We run CP2K with PBE at several values of the pressure until the mean nearest-neighbour distance of CoNi2RuSi8 (P2/m) lies within 0.002 Å of 2.317 Å. The setup permits runs at 0, 2.5, 5 and 7.5 GPa. No intermediate or further settings enter the calculation.

At 0 GPa, the first calculation yields 2.341 Å.
So far the value is too high. We know that pressure usually brings the atoms closer together. The next run therefore uses 2.5 GPa and returns 2.328 Å.
A straight line through the last two runs reaches the target at about 4.6 GPa. The nearest available setting is 5 GPa, and it gives 2.317 Å.
That meets the tolerance, so no further run is needed.